Here 12 crystals of space group P6_3/m are searched for a maximum zone-centre phonon frequency without LO shift of 1025 cm⁻¹, within 30 cm⁻¹. PBEsol runs in the unnamed code take them one after another.

For each candidate, earlier calculations have already given the mean nearest-neighbour distance:

```
candidate  mean nearest-neighbour distance (Å)
AcBr3                                    3.162
Ge3Sb4                                   2.705
BaMo3Te3                                 2.840
Sn3P4                                    2.516
Si3N4                                    1.736
Ge3N4                                    1.837
Si3As3N                                  2.015
Sn3N4                                    2.030
AcCl3                                    3.000
Si3As4                                   2.377
Ti4Al3                                   2.701
Si3P4                                    2.242
```

Among crystals of space group P6_3/m, those with a larger mean nearest-neighbour distance mostly have a lower maximum zone-centre phonon frequency without LO shift, according to earlier results. The choice follows that.

BaMo3Te3 comes first, with a maximum zone-centre phonon frequency without LO shift of 259 cm⁻¹. Below target, so Si3N4 is chosen for its smaller mean nearest-neighbour distance of 1.736 Å. It yields 1040 cm⁻¹. That matches 1025 cm⁻¹ within the tolerance, so this is the crystal.